Finding the biaxial strain in the (001) plane that gives BaHf2PbO6 (P4/mmm) the wanted band gap

Goal: find the biaxial strain in the (001) plane at which the band gap of BaHf2PbO6 (P4/mmm) is 5.643 eV, give or take 0.010 eV. The calculations are done with PBE0@PBE in GPAW 26.7.0. Before these calculations, all structures were relaxed with LDA. Only a fixed set of settings is available for runs, namely -3, -2, -1 and 0 %.

Our first run is at 0 %, with a result of 5.731 eV. The first run already used the setting at one end of the range, and the result came out too high. That leaves only the settings on one side, so the next run uses -1 %, which gives 5.647 eV. With that, the result is inside the tolerance and no further runs are needed.